Finding the biaxial strain in the (001) plane that gives SeC2S2N2 (Pnma) a chosen volume per atom

The aim is to find the biaxial strain in the (001) plane at which SeC2S2N2 (Pnma) has a volume per atom of 20.569 Å³, within 0.030 Å³. Each run is a MACE-MPA-0+D3(BJ) calculation in MACE 0.3.16. The available settings are 0, +1.2, +2.4 and +3.6 %, and no others can be run.

The search starts at +2.4 %. The result is 20.302 Å³. So far the result is too low. It is known that stretching a crystal usually gives it more volume. This points to +3.6 % as the next setting, which gives 20.564 Å³. That meets the target within the tolerance, so the search finishes with two runs.